YCuO2 (P6_3/mmc): solving for the strain along [0001] under uniaxial stress at a wanted volume per atom

Calculations with PBEsol in SIESTA were used to find the strain along [0001] under uniaxial stress at which the volume per atom of YCuO2 (P6_3/mmc) is 15.14 Å³, within 0.01 Å³. There are no runs outside -1.6, -0.8, 0, +0.8 and +1.6 %, so intermediate settings cannot be checked.

First run, at +1.6 %: 15.25 Å³.
The value so far is too high. Since stretching a crystal usually gives it more volume, the next setting to try is 0 %, which gives 15.18 Å³.
A straight-line estimate through the last two runs gives about −0.91 %. Running the nearest setting, −0.8 %, yields 15.14 Å³.
That is within the tolerance of the target, so the search stops here after three runs.